At which share of Si replaced by Pb does the density of Si6GeSn (P-42m) come to 7.8 g/cm³, within 0.2 g/cm³? We answer this with calculations using r2SCAN in the unnamed plane-wave code. Calculations were possible only at 0, 16.7, 50, 83.3 and 100 %.

The first run, at 0 %, gives 3.4 g/cm³. Our first run used the outermost setting there is, and the value it gave is too low. That leaves just one side to explore, so we move on to 50 %, which yields 6.3 g/cm³. Going by a straight line through the last two runs, the target lies at about 76 %. So the next run is at 83.3 %, the nearest possible setting, which gives 7.3 g/cm³. A linear estimate from the last two runs puts the target near 100 %, so we run at 100 %, the closest setting available, and get 7.7 g/cm³. With this result inside the tolerance, we can stop the search.